Task: find which of 10 crystals of three elements has a volume per atom of 11.48 Å³, within 0.40 Å³. The volume per atom is calculated for one candidate at a time, with PBE in VASP 6.6.1.

Candidates and their known mean atomic mass:

\begin{tabular}{lr}
\hline
candidate & mean atomic mass (u) \\
\hline
ZnIn2O6 (P-3m1) & 43.4 \\
NbIn2S3 (P-4m2) & 69.8 \\
TiNCl (Pmmn) & 32.4 \\
Zn2CdSe3 (P-4m2) & 80.0 \\
CaOsH (P4/mmm) & 77.1 \\
Al2BAs3 (I-4m2) & 48.3 \\
LaCuIr4 (F-43m) & 161.9 \\
NdTl2P3 (Pmm2) & 107.7 \\
ZnBe4Te (F-43m) & 38.2 \\
InBiO4 (P-1) & 64.6 \\
\hline
\end{tabular}

Earlier results on crystals of three elements are used here. In that group, the volume per atom is mostly larger where the mean atomic mass is higher. Start: InBiO4, with a volume per atom of 13.66 Å³. The result is above target. We move to a lower mean atomic mass and pick ZnIn2O6 (43.4 u). Result: 11.55 Å³. This is the crystal in question, and the search is done.